**Adjustment of the Fermi velocity of AlWN2 (P3m1) by variation of biaxial strain in the (0001) plane**

For AlWN2 (P3m1), the biaxial strain in the (0001) plane was sought at which the Fermi velocity equals 2.51 ×10⁵ m/s to within 0.01 ×10⁵ m/s, using GPAW with PBEsol. Calculations are available only at -1.2, 0, +1.2 and +2.4 %.

Starting at +2.4 % gave 2.38 ×10⁵ m/s. A value that was too low was obtained with the first run, which used an extreme setting. Settings on one side only are left to be tried. 0 % was run next and yielded 2.47 ×10⁵ m/s. A linear estimate from the last two results places the target near -1.1 %. The closest available setting is -1.2 %, which gave 2.50 ×10⁵ m/s. The target of 2.51 ×10⁵ m/s is thereby met within the tolerance, and the search was stopped.